### Targeting a specified ionisation energy in PtSnSe4 (single layer) through control of biaxial strain in its plane

At what biaxial strain in its plane does PtSnSe4 (single layer) attain an ionisation energy of 5.354 eV, to within 0.008 eV? Calculations with revPBE in ABINIT 10.8.3 are used to answer this. All structures were first relaxed using PBEsol, and the present calculations were performed on these relaxed structures. Calculations are available only at the following settings: 0, +0.5, +1 and +2 %.

The search begins at 0 %, where the result is 5.334 eV.

The initial calculation was made at an extreme setting and produced a value below the target. This leaves only settings on one side, and the search proceeds to +1 %, for which the result is 5.409 eV.

The last two results, joined by a straight line, point to about +0.27 %. Calculation at the nearest available setting, +0.5 %, returns 5.372 eV.

The settings 0 % and +0.5 % are neighbours, and the target of 5.354 eV lies between their results, but neither result is within the tolerance. The closer of the two is +0.5 %, with 5.372 eV. A linear interpolation between them reaches the target at about +0.26 %.